The aim here is to find the share of As replaced by Sb at which GaAlAs2 (P-4m2) has a mean nearest-neighbour distance of 2.55 Å, within 0.01 Å. The calculations use PET-MAD-S 1.6 in UPET 0.3.1. The available runs cover 0, 25, 50, 75 and 100 %, and nothing in between or beyond.

Starting at 25 %, we get 2.49 Å. That is too low, and one run doesn't show which way to go, so a second run follows at 0 %. It gives 2.46 Å. A straight line through the last two runs reaches the target at about 75 %. The nearest available setting is 75 %, which gives 2.55 Å. That is within the tolerance, so the search stops here.

All runs mentioned so far are collected below, in the order they were carried out.

| share replaced (%) | mean nearest-neighbour distance (Å) |
|---|---|
| 25 | 2.49 |
| 0 | 2.46 |
| 75 | 2.55 |